We want to know at which thickness of a film with (010) faces the mean nearest-neighbour distance of Ga3InP4 (Cm) comes to 2.338 Å, allowing a deviation of 0.002 Å. Calculations with MACE-MPA-0 in MACE give the answer. The set of allowed settings is limited to 3.9, 5.9, 7.8 and 9.8 Å.

The search begins with a run at 9.8 Å, which gives 2.380 Å. The first run used a setting at one end of the range, and its value came out too high. Only settings on one side remain, so the next run uses 7.8 Å. It gives 2.374 Å. Since the last step fell short of the target, we go on to 5.9 Å. The result is 2.368 Å. The last step went the right way but not far enough. The next run goes further, to 3.9 Å, and gives 2.339 Å. This meets the tolerance, and the search finishes.

The following table shows each of the runs described above, in chronological order.

| thickness (Å) | mean nearest-neighbour distance (Å) |
|---|---|
| 9.8 | 2.380 |
| 7.8 | 2.374 |
| 5.9 | 2.368 |
| 3.9 | 2.339 |